Calculations with optB88-vdW in SIESTA 5.4.2 were used to find the share of Cd replaced by Zn giving CdO (rock salt) a Debye temperature of 513.43 K, within 20.00 K. Runs were possible only at the following settings: 0, 25, 50, 75 and 100 %.

The search began at 0 %, which gave 381.40 K. With the first run already at the end of the available settings and its result too low, only one side was left to search. The run at 25 % followed and gave 401.33 K. Still short of the target after a step in the right direction, the search continued to 50 %. It gave 418.58 K. The direction was right but the step too short. The next run, at 75 %, gave 463.59 K. This moved toward the target without reaching it, so the search went further, to 100 %, which gave 570.00 K. The search stopped here with no setting inside the tolerance. The target, 513.43 K, lay between the results of the adjacent settings 75 % and 100 %, and neither was within the tolerance. Of the two, 75 % was closer, with 463.59 K. A straight line between the results met the target at about 87 %.